### Search among crystals of space group P2_1/m for a wanted minimum direct gap

Target minimum direct gap 1.401 eV, tolerance 0.200 eV, among 13 crystals of space group P2_1/m. Calculations one candidate at a time, PBEsol in the unnamed code.

Known in advance for all candidates: the mean atomic mass.

```
candidate  mean atomic mass (u)
TiSnO3                    42.91
VBiSe4                    95.97
HfTiS4                    59.10
SiGeSnN4                  39.35
BaSO3                     43.48
Y2Si2O7                   31.45
NaHO                      13.33
Bi4SeS5                  107.52
Si2GeN4                   26.40
ZrHfSe4                   97.60
La2Si2O7                  40.54
Sc2Si2O7                  23.46
SrAgBiSe3                106.90
```

The choice of candidate relies on earlier results for crystals of space group P2_1/m, in which a higher mean atomic mass mostly came with a smaller minimum direct gap.

1. Run 1: ZrHfSe4. Result 0.524 eV.
2. Being below the target, this result points to a crystal with a lower mean atomic mass. HfTiS4, whose mean atomic mass is 59.10 u, gives 0.593 eV.
3. Since the value is below the target, BaSO3 follows, with its lower mean atomic mass of 43.48 u. It gives 4.279 eV.

End of search, three runs in total. By the results and the rule used to choose candidates, the mean atomic mass sought lies between 43.48 u and 59.10 u. No untried candidate has a mean atomic mass in this window. Closest: HfTiS4, with 0.593 eV.